**Matching a desired Young's modulus within a set of crystals that contain nickel**

In this example we ask which of 15 crystals that contain nickel has a Young's modulus of 231 GPa, within 8 GPa. The Young's modulus is calculated for one candidate at a time, using LDA in CP2K.

Earlier calculations have already given the formation energy of every candidate. These values are collected in the following table.

| candidate | formation energy (eV/atom) |
|---|---|
| Ni3Sn2Sb2 (C2/m) | -0.135 |
| Ni2Sn (P6_3/mmc) | -0.089 |
| Ni3Sn2Bi2 (Cm) | -0.014 |
| NiGe2 (fluorite) | -0.131 |
| NiSe (rock salt) | -0.119 |
| InNiSb (half-Heusler) | -0.130 |
| TiNiSi (half-Heusler) | -0.824 |
| Al2GaNi2 (P3m1) | -0.596 |
| ZrNi3 (Cu3Au type) | -0.467 |
| TiNiGe (half-Heusler) | -0.741 |
| NiTe2 (Pa-3) | -0.118 |
| LaNi2Cu3 (Cmmm) | -0.195 |
| Ni4Te3Se (P4mm) | -0.115 |
| Ni3Si (Cu3Au type) | -0.511 |
| NiSbTe4 (P2/m) | -0.053 |

Within crystals that contain nickel, earlier results show that the Young's modulus is mostly lower when the formation energy is higher. This observation guides the choice that follows. We begin with Ni4Te3Se. Its Young's modulus comes out as 71 GPa. The result falls short of the target. Following the rule of thumb, we move to a lower formation energy and calculate TiNiGe, whose formation energy is -0.741 eV/atom. The result is 244 GPa. The result lies above the target. We therefore turn to Al2GaNi2, which has a higher formation energy of -0.596 eV/atom, and obtain 233 GPa. This crystal therefore meets the target of 231 GPa, and the search is complete. It took three runs.